Selecting from films with (100) faces by ionisation energy

This search covers 11 films with (100) faces. It seeks an ionisation energy of 5.79 eV (tolerance 0.09 eV) and calculates it with PBEsol in Quantum ESPRESSO for one candidate at a time.

For each candidate, the mean nearest-neighbour distance from earlier calculations is as follows.

```json
[
  {"candidate": "Cd5Te4Se(100)", "crystal structure": "I-4m2", "film": "6.8 Å", "mean nearest-neighbour distance (Å)": 2.73},
  {"candidate": "BaLiGaP2(100)", "crystal structure": "I-4m2", "film": "7.9 Å", "mean nearest-neighbour distance (Å)": 2.49},
  {"candidate": "HgCdTe2(100)", "crystal structure": "Pmn2_1", "film": "4.6 Å", "mean nearest-neighbour distance (Å)": 2.74},
  {"candidate": "CaMnO3(100)", "crystal structure": "Pnma", "film": "10.6 Å", "mean nearest-neighbour distance (Å)": 1.92},
  {"candidate": "Li2SnO3(100)", "crystal structure": "Cmc2_1", "film": "15.1 Å", "mean nearest-neighbour distance (Å)": 1.92},
  {"candidate": "Sc3Al2N5(100)", "crystal structure": "C2/m", "film": "8.8 Å", "mean nearest-neighbour distance (Å)": 1.99},
  {"candidate": "HfO2(100)", "crystal structure": "P4_2/nmc", "film": "7.1 Å", "mean nearest-neighbour distance (Å)": 2.01},
  {"candidate": "TaNO(100)", "crystal structure": "P2_1/c", "film": "9.8 Å", "mean nearest-neighbour distance (Å)": 1.98},
  {"candidate": "YOF(100)", "crystal structure": "P4/nmm", "film": "5.7 Å", "mean nearest-neighbour distance (Å)": 2.23},
  {"candidate": "GaIn4P5(100)", "crystal structure": "Imm2", "film": "4.1 Å", "mean nearest-neighbour distance (Å)": 2.41},
  {"candidate": "ZrSiO4(100)", "crystal structure": "I-4m2", "film": "7.4 Å", "mean nearest-neighbour distance (Å)": 1.80}
]
```

Among films with (100) faces, a larger mean nearest-neighbour distance has mostly gone with a lower ionisation energy in earlier results, and the choice follows this.

The search starts with BaLiGaP2(100), which gives 3.81 eV.

Too low. Next comes ZrSiO4(100), with a smaller mean nearest-neighbour distance of 1.80 Å, giving 5.83 eV.

That matches the target of 5.79 eV, so this is the crystal sought. The search ends after two runs.